Protocol: setting the mean nearest-neighbour distance of Y3ZnTlP4 (P-43m) through the pressure

We look for the pressure that brings the mean nearest-neighbour distance of Y3ZnTlP4 (P-43m) to 2.6305 Å within 0.0010 Å, calculating with r2SCAN in the unnamed plane-wave code. The possible settings for a run are limited to 0, 1, 2 and 3 GPa, so the answer has to be found among these values.

Starting at 3 GPa, the result is 2.6023 Å.

The present result is too low, and pressure usually brings the atoms closer together. This points to 2 GPa as the next setting. There the value comes out at 2.6109 Å.

The last two runs, joined by a straight line, point to roughly -0.3 GPa. The closest setting that can be used is 0 GPa, and it yields 2.6309 Å.

The deviation from the target is now within the tolerance. The search therefore ends after three runs.